To find the biaxial strain in the (100) plane that brings the density of Zr2TaMoC4 (C2/m) to 9.32 g/cm³, within a tolerance of 0.04 g/cm³, a sequence of PBE calculations was run with VASP. Only the settings -3, -1.5, 0, +1.5 and +3 % are accessible to the calculations, which restricts the comparison to these points.

A calculation at 0 % provides the starting value of 8.92 g/cm³.

The result so far was too low, and since stretching a crystal usually lowers its density, the next run used −3 %, which gave 9.30 g/cm³.

The result is therefore close enough to the target, and the search concluded after two runs.